**Matching a wanted band gap among crystals of space group Pm-3m that contain sulfur**

In this exercise we look among 10 crystals of space group Pm-3m that contain sulfur for one with a band gap of 2.12 eV, within 0.10 eV. The band gap is calculated for one candidate at a time with r2SCAN in VASP. Before starting, we gather the volume per atom of each candidate from earlier calculations in the following table.

\begin{tabular}{lr}
\hline
candidate & volume per atom (Å³) \\
\hline
Mg4Se3S & 19.68 \\
Sr4Se3S & 30.11 \\
K3SF & 25.27 \\
Sc3MnS4 & 17.64 \\
Ca4Se3S & 25.45 \\
Cd3HgS4 & 20.56 \\
Mg3CdS4 & 18.39 \\
K8SeS3 & 34.83 \\
Cd4TeS3 & 22.46 \\
Ba3PbS4 & 31.92 \\
\hline
\end{tabular}

Earlier results for crystals of space group Pm-3m that contain sulfur show that those with a larger volume per atom mostly have a larger band gap, and we use this to guide the choice of candidates. The calculation for Cd4TeS3, our first candidate, yields 0.00 eV. Since we are below the target, the next candidate should have a larger volume per atom. We choose Ba3PbS4, whose volume per atom is 31.92 Å³, and get 2.07 eV. With this result the search is over, because this crystal is the one being sought.